# Target volume per atom among crystals that contain selenium

Among 10 crystals that contain selenium, we search for one with a volume per atom of 27.9 Å³, within 0.3 Å³. Candidates are calculated one at a time with SevenNet-l3i5 in SevenNet. The table lists the known mean atomic mass of every candidate.

| candidate | structure | mean atomic mass (u) |
|---|---|---|
| Hg4TeSeS2 | Cm | 134.1 |
| Zr3HfSe8 | P1 | 90.3 |
| Pb4Se3S | P4/mmm | 137.2 |
| Cd6Te5Se | P31m | 116.0 |
| InCuSe2 | P-4m2 | 84.1 |
| Cd5TeSe2S2 | Imm2 | 91.2 |
| GeSeO | P2_13 | 55.9 |
| MgCr2Se4 | spinel | 63.5 |
| TiFeCu2Se4 | I-42m | 68.3 |
| Cr3Te2Se | P-6m2 | 81.7 |

In crystals that contain selenium, earlier results link a higher mean atomic mass mostly to a larger volume per atom. This trend guides which candidate comes next.

The search begins with Cd6Te5Se, at 35.4 Å³. The value is above the target. A candidate with a lower mean atomic mass, Cr3Te2Se at 81.7 u, gives 22.1 Å³. A straight line through the last two points meets the target at a mean atomic mass of about 96.7 u, so Cd5TeSe2S2 (91.2 u) is next. It gives 29.4 Å³. By a straight line through the two latest results, the target lies near a mean atomic mass of 89.2 u. Zr3HfSe8, at 90.3 u, is nearest and gives 23.4 Å³. No untried candidate has a mean atomic mass between 90.3 u and 91.2 u, the interval that the results and the search rule give for a target of 27.9 Å³. The search therefore stops here. The nearest value was 29.4 Å³, for Cd5TeSe2S2.